This entry searches 9 films that contain indium for a surface energy of 0.395 J/m², allowing a deviation of 0.040 J/m². Each candidate is calculated separately with PET-OMat-S in UPET.

Previous calculations have established the mean nearest-neighbour distance of all candidates. The values are collected in the table that follows.

| candidate | crystal structure | film | mean nearest-neighbour distance (Å) |
|---|---|---|---|
| Ga4InSb5(11-20) | R3m | 8.9 Å | 2.70 |
| YSc2In2N5(110) | I4mm | 7.0 Å | 2.25 |
| Al4InSb5(100) | Imm2 | 6.7 Å | 2.71 |
| Al3In2P5(100) | Imm2 | 6.0 Å | 2.40 |
| In3AsPN(11-20) | P3m1 | 8.0 Å | 2.37 |
| In3Sb2As(100) | I-4m2 | 4.6 Å | 2.74 |
| Al3Ga2InN6(010) | Cm | 14.4 Å | 1.91 |
| CuInS2(110) | I-42d | 7.8 Å | 2.31 |
| GaIn3N4(010) | Cm | 8.7 Å | 2.04 |

The choice follows a trend seen in earlier results for films that contain indium, in which a larger mean nearest-neighbour distance mostly goes with a lower surface energy.

Starting with In3AsPN(11-20), one obtains a surface energy of 0.353 J/m².

As the result falls short of the target, the next candidate should have a smaller mean nearest-neighbour distance. CuInS2(110), with 2.31 Å, gives 0.401 J/m².

This value agrees with the target of 0.395 J/m² within the tolerance, so this crystal is the one sought.